Goal: among 11 crystals of space group I4/mmm, find one with a formation energy of -2.2284 eV/atom (tolerance 0.0800 eV/atom). Each candidate is calculated separately in the unnamed code at the r2SCAN+D3(BJ) level.

Earlier calculations give the mean nearest-neighbour distance of each candidate:

```
candidate     mean nearest-neighbour distance (Å)
V2Ga                                       2.5521
Na2La2Ti3O10                               1.9962
HfNb3N4                                    2.2097
YSc2InN4                                   2.3019
ZrAl3                                      2.8135
HfTi3N4                                    2.1376
YSc2AlN4                                   2.1360
HfTi2CN2                                   2.1116
Ta5Te2                                     2.8704
MoN                                        2.0739
YSc2GaN4                                   2.1695
```

Guide for the choice: in earlier results for crystals of space group I4/mmm, mean nearest-neighbour distance and formation energy mostly rise together.

Starting with V2Ga, the formation energy comes out at -0.2561 eV/atom. Since the value is too high, a crystal with a smaller mean nearest-neighbour distance is chosen next. This is MoN, with 2.0739 Å, and it gives -0.2857 eV/atom. The result is above target. Next comes Na2La2Ti3O10, whose mean nearest-neighbour distance is smaller at 1.9962 Å, and it gives -3.3325 eV/atom. Nothing found. The rule and the results so far put the wanted mean nearest-neighbour distance between 1.9962 Å and 2.0739 Å. No candidate left untried lies in that window. Nearest was Na2La2Ti3O10, at -3.3325 eV/atom.